**Matching a target volume per atom in Sr2CuTeO6 (I4/m) by varying the strain along [001] under uniaxial stress**

The question here is at which strain along [001] under uniaxial stress the volume per atom of Sr2CuTeO6 (I4/m) reaches 12.66 Å³, within 0.01 Å³. We answer it with r2SCAN calculations in VASP. We were able to run the calculations at -0.75, 0, +0.75 and +1.5 %, and at no other settings.

At 0 %, the starting point, the result is 12.57 Å³. With the value too low, the choice of the next setting follows from the fact that stretching a crystal usually gives it more volume. Accordingly, +0.75 % is tried next, and it yields 12.61 Å³.

Based on a linear estimate through the last two runs, the target should lie at about +1.69 %. At +1.5 %, the nearest available setting, the result is 12.66 Å³. Since this matches the target of 12.66 Å³ within the tolerance, no further runs are needed.